For Ge2Sn2Te3Se (Cm), we look for the strain along [001] under uniaxial stress at which the minimum direct gap comes to 0.626 eV, within 0.007 eV. Each run is a calculation with revPBE in SIESTA. Calculations are available only at the following settings: -3, -2, -1 and 0 %.

The search begins at 0 %, where the result is 0.645 eV. Since the first run already sat at one end of the range of settings and its value was too high, the remaining candidates all lie on one side of it. Of these, -1 % comes next, and it gives 0.642 eV.

Since the last step helped but did not go far enough, the next run is at -2 %. It gives 0.606 eV. The results for -2 % and -1 % enclose the target of 0.626 eV. These two settings are neighbours, so there is nothing in between to try, and neither result lies within the tolerance. The closest result is the one for -1 %, namely 0.642 eV. On a straight line between the two, the target corresponds to roughly -1.4 %.